Target maximum zone-centre phonon frequency without LO shift among crystals of two elements

Among 10 crystals of two elements, we look for one with a maximum zone-centre phonon frequency without LO shift of 418.4 cm⁻¹ within 20.0 cm⁻¹. The maximum zone-centre phonon frequency without LO shift is calculated for one candidate at a time with PBEsol in SIESTA 5.4.2. For all candidates, the mean atomic mass is known in advance, as listed below.

```
candidate             mean atomic mass (u)
VGa (Cmcm)                            60.3
VO2 (rutile)                          27.6
SiGe (wurtzite)                       50.4
In2Ag (antifluorite)                 112.5
MoB (Cmcm)                            53.4
InCu3 (Cu3Au type)                    76.4
Mg2Sb (antifluorite)                  56.8
Si7Ge (P-43m)                         33.7
YP (rock salt)                        59.9
Si5Ge3 (P-43m)                        44.8
```

We rely on a trend found in earlier results for crystals of two elements. A higher mean atomic mass there mostly comes with a lower maximum zone-centre phonon frequency without LO shift. This trend informs which candidate to try. For Si7Ge, the first candidate, the maximum zone-centre phonon frequency without LO shift is 506.1 cm⁻¹. This result is too high, so the next candidate should have a higher mean atomic mass. It is Si5Ge3, with a mean atomic mass of 44.8 u, and gives 471.9 cm⁻¹. A linear estimate from the last two results places the target near a mean atomic mass of 62.2 u. The closest remaining candidate is VGa, at 60.3 u, which gives 319.3 cm⁻¹. Drawing a straight line through the last two results gives a mean atomic mass near 50.2 u. SiGe, with a mean atomic mass of 50.4 u, is the nearest candidate left and yields 409.7 cm⁻¹. The search ends with SiGe, whose value of 409.7 cm⁻¹ meets the target. This required four runs.